# Dependence of the minimum direct gap of InS (I4/mmm) on pressure

The task is to locate the pressure for which the minimum direct gap of InS (I4/mmm) equals 1.85 eV, with a tolerance of 0.01 eV. All runs use HSE06 in VASP 6.6.1. Because the runs were restricted to 0, 0.5, 1 and 1.5 GPa, intermediate settings are not considered here.

The search begins at 0 GPa, where the result is 1.79 eV. Because the opening run at the extreme end of the range already produced a value below the target, the search could move in one direction only. At 0.5 GPa the result was 1.82 eV. According to a linear estimate from the last two runs, the target lies at about 1.00 GPa. A run at the nearest available setting, 1 GPa, gives 1.85 eV. The result is close enough to the target value of 1.85 eV, so the search ends after three runs.